Matching a wanted ionisation energy within films with (11-20) faces

Here 10 films with (11-20) faces are checked one at a time for an ionisation energy of 5.9 eV, to within 0.1 eV, using HSEsol in VASP. The structures come from an earlier relaxation with PBEsol. For reference, the table below gives the band gap of the candidates, taken from earlier calculations.

```
candidate        crystal structure             film  band gap (eV)
MgZn3O4(11-20)                 R3m            4.8 Å           3.39
CdHgSeS(11-20)                 R3m            4.2 Å           2.39
Ba2SO(11-20)                  R-3m            4.1 Å           3.14
Mg3P2(11-20)                 P-3m1            8.3 Å           1.57
Al5As2P3(11-20)                R3m            3.9 Å           2.79
Al2CO(11-20)                 P-6m2            5.2 Å           2.67
Sn2TeSe(11-20)                R-3m            4.3 Å           1.59
Ge(11-20)                 P6_3/mmc  4.0 Å, H-capped           3.45
SnPbSeS(11-20)                 R3m            8.4 Å           1.39
Si3Sn(11-20)                   R3m  8.1 Å, H-capped           1.72
```

The choice is guided by earlier results for films with (11-20) faces. There, crystals with a larger band gap mostly had a higher ionisation energy. The first candidate is Si3Sn(11-20). Its ionisation energy comes out at 5.1 eV. The value falls short, so we pick Al2CO(11-20), with a larger band gap of 2.67 eV. Its result is 5.4 eV. That is below the target. A crystal with a larger band gap should help, so Ba2SO(11-20) (3.14 eV) is next, giving 4.5 eV. The rule of thumb fails for Ba2SO(11-20), whose result moved away from the target. The band gap is clearly not the whole story. Since the result is too low, we turn to Ge(11-20), which has a larger band gap (3.45 eV). It gives 5.9 eV. This is the crystal we were looking for, so the search stops here.